## Screening crystals of space group P6/mmm for a target density

Among 14 crystals of space group P6/mmm, one with a density of 3.858 g/cm³ (tolerance 0.300 g/cm³) is sought. The density is calculated candidate by candidate using PBE in VASP.

Known values of mean atomic mass for the candidates are as follows.

| candidate | mean atomic mass (u) |
|---|---|
| SrAl5 | 37 |
| Pr4Hg | 153 |
| GaBiSe4 | 99 |
| Sr4AgRu | 93 |
| ScH3Br2 | 35 |
| YSi2 | 48 |
| Sb5O | 104 |
| ScGa3As2 | 67 |
| NbPdSe4 | 86 |
| ScTa2 | 136 |
| NaTa3O2 | 100 |
| Cs2TaGa | 129 |
| Sr4HfO | 91 |
| NbAl2 | 49 |

The choice is guided by earlier results for crystals of space group P6/mmm: in these, the density is mostly higher where the mean atomic mass is higher.

The search starts with NbPdSe4, which gives 7.493 g/cm³.

The value is above the target. The next candidate has a lower mean atomic mass: ScH3Br2, at 35 u, which gives 4.030 g/cm³.

With this result the crystal sought has been found, and the search ends.